## Determination of the biaxial strain in the (0001) plane at which Zn3CdHgS5 (R3m) attains a specified band gap

A value of the biaxial strain in the (0001) plane is sought for which Zn3CdHgS5 (R3m) has a band gap of 0.757 eV, within 0.004 eV. The band gap is calculated with WC using SIESTA. Runs are limited to the following settings: -1.6, -0.8, 0, +0.8 and +1.6 %.

The initial run is carried out at -0.8 % and gives 0.795 eV. As the result is too high and a single run does not indicate the direction, a second calculation is performed at 0 %, yielding 0.820 eV. A straight line through the last two runs reaches the target at about -2.02 %. The nearest available setting, -1.6 %, gives 0.760 eV. With this result inside the tolerance, the search is complete after three runs.